Among 14 films that contain germanium, we seek one whose minimum direct gap is 2.42 eV, to within 0.10 eV. Each candidate is calculated in turn with PBEsol, using the unnamed plane-wave code.

The table below lists the mean nearest-neighbour distance of the candidates, as obtained in earlier calculations.

| candidate | crystal structure | film | mean nearest-neighbour distance (Å) |
|---|---|---|---|
| CdGeAsP(11-20) | R3m | 8.1 Å | 2.4068 |
| LiGeBO4(100) | I-4 | 9.0 Å | 1.5678 |
| K2Ge2Pb2O7(10-10) | P-3 | 15.0 Å | 1.9664 |
| CdGeAs2(110) | – | 8 Å, As at the surface | 2.4591 |
| SiGeN2O(100) | P2_1 | 9.6 Å | 1.6824 |
| SiGe2Pb(100) | Pmn2_1 | 8.4 Å | 2.4836 |
| Ag2GeTeS2(010) | Imm2 | 11.9 Å | 2.3581 |
| ZrGeO4(010) | Cmmm | 13.4 Å | 1.9287 |
| HgGeS(11-20) | – | 9 Å, Ge at the surface | 2.4852 |
| SiGeO4(010) | Cmmm | 12.2 Å | 1.7960 |
| ZrGe2O6(10-11) | – | 12 Å, O at the surface | 1.8752 |
| Cu2GeS3(100) | Imm2 | 9.4 Å | 2.2161 |
| Ge2SnO6(001) | C2/c | 7.9 Å | 1.8128 |
| Ge2Sn3C(11-20) | P3m1 | 4.1 Å | 2.3544 |

The choice is guided by a tendency seen in earlier results for films that contain germanium: a larger mean nearest-neighbour distance mostly goes with a smaller minimum direct gap.

The first calculation, for LiGeBO4(100), yields a minimum direct gap of 3.46 eV. The result exceeds the target. We therefore turn to Ge2SnO6(001), whose mean nearest-neighbour distance is larger at 1.8128 Å, and obtain 1.17 eV. The last two results suggest, on a straight line, a mean nearest-neighbour distance of about 1.6791 Å. We therefore calculate SiGeN2O(100), whose mean nearest-neighbour distance of 1.6824 Å is the closest remaining, and obtain 3.03 eV. Assuming a straight-line relation between the last two results, we arrive at a mean nearest-neighbour distance of about 1.7252 Å. Taking SiGeO4(010), at 1.7960 Å the nearest remaining, we find 2.38 eV. The value is within the tolerance of the target, and this crystal is the one sought.